This entry determines the biaxial strain in the (0001) plane at which Pb2Bi2Se5 (P-3m1) attains a minimum direct gap of 0.20 eV, within a tolerance of 0.01 eV. The calculations use LDA (VWN) and were run in FLEUR. All structures used here were first relaxed with rev-vdW-DF2. Calculations can be performed only at the following settings: -2, -1, 0, +1 and +2 %.

At +1 %, the starting point, the result is 0.25 eV.

The value exceeds the target. One run alone does not indicate the direction of change, so a further run follows at −1 %, giving 0.33 eV.

On a linear estimate from the preceding two runs, the target should be met near +2.2 %. The next run is at +2 %, the nearest setting available, and gives 0.21 eV.

This value lies within the tolerance, so no further runs are needed.